## Screening crystals of three elements for a given minimum direct gap

The task is to find, among 11 crystals of three elements, one whose minimum direct gap is 0.92 eV to within 0.05 eV. Each candidate is calculated in turn with PBEsol in FLEUR. Before these calculations, the structures had been relaxed with PBE, which is not the method used for the values here.

We do know one thing in advance: the mean atomic mass of each candidate, listed below.

<table>
<tr><th>candidate</th><th>mean atomic mass (u)</th></tr>
<tr><td>Pb2TeSe (R-3m)</td><td>155.2</td></tr>
<tr><td>NaMgSb (P4/nmm)</td><td>56.4</td></tr>
<tr><td>Rb2PtBr6 (Fm-3m)</td><td>93.9</td></tr>
<tr><td>MgPbO3 (R3c)</td><td>55.9</td></tr>
<tr><td>Ga2InP3 (Imm2)</td><td>57.9</td></tr>
<tr><td>TiSn3O8 (Immm)</td><td>44.3</td></tr>
<tr><td>NaInTe2 (I4/mcm)</td><td>98.3</td></tr>
<tr><td>HfSiC2 (P6_3mc)</td><td>57.6</td></tr>
<tr><td>YGaO3 (P6_3/mmc)</td><td>41.3</td></tr>
<tr><td>Pb3TeS2 (P-3m1)</td><td>135.6</td></tr>
<tr><td>In2Ge2O7 (C2/m)</td><td>44.3</td></tr>
</table>

Among crystals of three elements, a higher mean atomic mass has mostly gone with a smaller minimum direct gap in earlier results. This tells us where to look first.

For NaMgSb, our first candidate, the calculation gives 1.08 eV. To bring the result down, we pick a crystal with a higher mean atomic mass, namely Ga2InP3 at 57.9 u. The calculation gives 0.95 eV. This crystal meets the target of 0.92 eV within the tolerance, so it is the one we were looking for. The search took two runs.